Calculations with LDA in CP2K locate the pressure that brings the mean nearest-neighbour distance of Se (P3_221) to 2.4664 Å, within 0.0004 Å. The computed data cover only the settings 0, 0.5, 1 and 1.5 GPa.

At 0 GPa the result is 2.4605 Å.

Since the result at the extreme setting was already too low, the search continues on the one remaining side with 1 GPa, which gives 2.4667 Å. As this lies within the tolerance, no further runs are needed. The search took two runs.